The question here is what biaxial strain in the (0001) plane brings the mean nearest-neighbour distance of Ni4Si3Ge (R3) to 2.3525 Å, to within 0.0007 Å. Calculations with PBEsol in VASP 6.6.1 answer it. The runs are limited to the following settings: -1, -0.5, 0, +0.5 and +1 %.

Starting point 0 %, result 2.3606 Å. Stretching a crystal usually moves its atoms apart. Given that the value is too high, -1 % is the sensible next setting, and it gives 2.3522 Å. This one is inside the tolerance, and the search ends with two runs. For exactly 2.3525 Å, interpolation between the runs gives roughly -0.964 %.